### Finding the biaxial strain in its plane that gives Ge2BiSb3Te8 (single layer) a chosen minimum direct gap

Suppose we need the minimum direct gap of Ge2BiSb3Te8 (single layer) to be 0.518 eV, within 0.007 eV. We find the biaxial strain in its plane that achieves this by calculating with r2SCAN in GPAW 26.7.0 at one setting after another. Only a fixed set of settings is available for the runs, namely 0, +0.75, +1.5 and +2.25 %.

Our first calculation is at +1.5 %. The result is 0.560 eV. The result lies above the target, but from a single run the right direction is unknown. A run at +2.25 % gives 0.517 eV. This result meets the target within the tolerance, so we stopped the search at this point.